Picking one of the crystals of four elements to match a transverse speed of sound

Calculations with SevenNet-l3i5 in SevenNet 0.13.0, done one candidate at a time, were used to find which of 11 crystals of four elements has a transverse speed of sound of 2.293 km/s, within 0.100 km/s.

The mean nearest-neighbour distance of each candidate is known from earlier calculations:

```
candidate	mean nearest-neighbour distance (Å)
Sr2SiGeO6 (P4/mmm)	2.01
Zn3CdHgSe5 (Imm2)	2.54
Al5InSb2As4 (C222)	2.56
ZnAl6SnN8 (Pm)	1.91
Th4As3PTe4 (I-42m)	3.07
AlGaIn2S6 (R3)	2.46
Ba2ZnWO6 (Fm-3m)	2.17
ScZn4InO7 (P6_3/mmc)	2.01
TaAlPb2O6 (Pmm2)	2.11
CoAg4PdSn2 (Pm)	2.82
ZnCd2HgTe4 (P3m1)	2.80
```

Among crystals of four elements, a larger mean nearest-neighbour distance has mostly gone with a lower transverse speed of sound in earlier results, so the search uses that. TaAlPb2O6 first: 3.163 km/s. That is above target. Next is AlGaIn2S6, with a larger mean nearest-neighbour distance of 2.46 Å. Result: 2.430 km/s. Fitting a line through the last two results gives a mean nearest-neighbour distance of roughly 2.53 Å. Of the remaining crystals, Zn3CdHgSe5 comes closest with 2.54 Å, and gives 1.739 km/s. Result after three runs: no hit. Based on the values so far and the search rule, the crystal being sought should have a mean nearest-neighbour distance between 2.46 Å and 2.54 Å, but none of the untried candidates falls in that range. Closest was AlGaIn2S6 at 2.430 km/s.